At which biaxial strain in the (001) plane does the volume per atom of GeO2 (rutile) hit 9.740 Å³, within 0.010 Å³? We find out by running optB86b-vdW calculations in VASP. Keep in mind that the calculations can only be done at 0, +0.5, +1 and +1.5 %.

First up is 0 %, giving 9.534 Å³.

So far the result is too low. We know that stretching a crystal usually gives it more volume, so that points to +0.5 % as the next setting. It gives 9.601 Å³.

From the last two runs, a linear estimate lands at about +1.54 %. The closest setting we can use is +1.5 %. Result: 9.738 Å³.

Done. At +1.5 % the result is 9.738 Å³, close enough to 9.740 Å³, and it took three runs.

The runs described above are gathered in the following table, listed in the order they were run.

```json
[
  {"strain (%)": 0, "volume per atom (Å³)": 9.534},
  {"strain (%)": 0.5, "volume per atom (Å³)": 9.601},
  {"strain (%)": 1.5, "volume per atom (Å³)": 9.738}
]
```